Finding the biaxial strain in the (001) plane that gives AlAgTe2 (I-42d) a desired minimum direct gap

The question here is at which biaxial strain in the (001) plane the minimum direct gap of AlAgTe2 (I-42d) reaches 1.800 eV, within 0.004 eV. Calculations with HSE06@PBE in GPAW are used to answer it. The geometries used here come from an earlier relaxation with PBE. Calculations are available only at the following settings: -0.8, 0, +0.8 and +1.6 %.

A first calculation at −0.8 % yields 1.888 eV.

Starting at the limit of the range, the first run gave too high a value. The remaining settings all lie on one side of it. Of these, +0.8 % comes next. Its run gives 1.827 eV.

A straight line through the last two runs reaches the target at about +1.51 %. The nearest available setting is +1.6 %, which gives 1.798 eV.

The result lies within the tolerance of the target value, so no further runs are needed.